# Determination of the biaxial strain in the (001) plane at which K2Se (antifluorite) attains a prescribed volume per atom

The following question is considered: at which biaxial strain in the (001) plane is a volume per atom of 39.52 Å³ obtained for K2Se (antifluorite), within 0.10 Å³? It is answered by calculations with SevenNet-0 in SevenNet 0.13.0. The settings open to calculation are restricted to -1.5, 0, +1.5 and +3 %.

A value of 38.83 Å³ results from the first run, at 0 %.

Because the current result is too low and stretching a crystal usually gives it more volume, the search proceeds to +1.5 %. The value found there is 39.55 Å³. The deviation from the target of 39.52 Å³ is within the tolerance, so the search stops here, after two runs in all.